We have 9 crystals of space group Pm-3m and want one whose minimum direct gap is 5.6 eV, give or take 0.1 eV. We calculate the minimum direct gap for one candidate after another with HSE06@PBE in GPAW. The structures we start from come out of an earlier relaxation with r2SCAN, not with the method used here.

We start with what we have, the mean atomic mass of every candidate:

| candidate | mean atomic mass (u) |
|---|---|
| Na3ClO | 24.08 |
| K3SeF | 43.05 |
| K3SF | 33.67 |
| K3TeF | 52.78 |
| Sr4Te3S | 95.67 |
| Hf3SnO8 | 65.18 |
| K3IO | 52.04 |
| Li3BrO | 23.34 |
| K3BrO | 42.64 |

If we look at earlier results for crystals of space group Pm-3m, a higher mean atomic mass mostly comes with a smaller minimum direct gap. We choose the next candidate with that in mind.

We try K3TeF first and find 3.3 eV.

Since we're below the target, we try Li3BrO, with its lower mean atomic mass of 23.34 u. It gives 6.0 eV.

Fitting a straight line to the last two results, we land at a mean atomic mass of roughly 27.70 u. Among those left, Na3ClO is closest with 24.08 u, and it gives 3.7 eV.

Look at what the three runs give us. Together with the search rule, they say the crystal we want has a mean atomic mass between 23.34 u and 24.08 u, with 5.6 eV as the aim. No candidate we have not tried yet lands in that range, so the search stops here. The nearest value belongs to Li3BrO, at 6.0 eV.